Goal: find the biaxial strain in the (100) plane that brings the band gap of Ba2LaNbO6 (C2/m) to 3.165 eV within 0.004 eV, using PBEsol calculations in VASP. Only the following settings can be run: -3, -2, -1 and 0 %.

The first run, at 0 %, gives 3.126 eV. I began at one end of the available settings. The value was too low, so the only settings left to try were on one side, and I continued with -2 %. It gave 3.192 eV. A straight line through the last two runs reaches the target at about -1.2 %. The nearest available setting is -1 %, which gives 3.166 eV. The result is within tolerance of the target, so no further runs are needed. Total: three runs.